The candidates are 11 crystals that contain oxygen. The goal is a minimum direct gap of 1.51 eV, within 0.10 eV. Each candidate is calculated separately with evGW@r2SCAN in VASP. Structure relaxation was done in a separate step with HSE06. The following table lists the mean atomic mass of the candidates, which is already known.

```
candidate           mean atomic mass (u)
ZrTiO4 (I-4m2)                     33.85
Y2ScAlO6 (C2/m)                    34.57
W3MoO12 (I4mm)                     52.47
ScAgO2 (R-3m)                      46.21
ZrO2 (P2_1/c)                      41.07
Li8ZrSnO8 (Amm2)                   21.86
ZrSnPb2O6 (Pmm2)                   72.03
KTlO (C2/m)                        86.49
ScAlGa2O6 (C2/m)                   30.74
SiO2 (I-42d)                       20.03
SrCu2O2 (I4_1/amd)                 49.34
```

Among crystals that contain oxygen, a higher mean atomic mass mostly goes with a smaller minimum direct gap. The search uses this to choose the next candidate.

The first calculation is for ScAlGa2O6. The minimum direct gap is 4.49 eV. The value is too high. W3MoO12 is calculated next, because its mean atomic mass of 52.47 u is higher. The result is 1.48 eV. Its result matches the target of 1.51 eV within the tolerance. This crystal is the one sought.